# Searching over biaxial strain in the (100) plane for a target density in Hg5TeS4 (I-4m2)

For Hg5TeS4 (I-4m2) I wanted the biaxial strain in the (100) plane at which the density reaches 7.644 g/cm³, within 0.010 g/cm³. I searched for it with PBEsol calculations in Quantum ESPRESSO 7.5. The settings are limited to 0, +1, +2 and +3 %, so any run has to use one of them.

The first run, at 0 %, gave 7.691 g/cm³. The current value is too high. Stretching a crystal usually lowers its density, so I chose +1 % as the next setting. It gave 7.618 g/cm³. This search ended without a match. 0 % and +1 % are next to each other among the available settings, and their results enclose 7.644 g/cm³, yet both fall outside the tolerance. I record +1 % as the closest, with 7.618 g/cm³. Interpolating linearly between them puts the target at about +0.6 %.